Which share of In replaced by Al gives In3AsP2 (Cm) a volume per atom of 23.30 Å³, within 0.30 Å³? Runs with MACE-MPA-0 in MACE settle the question. Calculations are available only at the following settings: 0, 33.3, 66.7, 83.3 and 100 %.

The first run, at 33.3 %, gives 25.33 Å³.

Since the value is too high and its trend unknown, a second run is made at 0 %. It yields 27.60 Å³.

A linear estimate from the last two runs points to about 63 %. The closest setting available is 66.7 %, which gives 23.32 Å³.

The value falls inside the tolerance around the target, 23.30 Å³, and the search ends.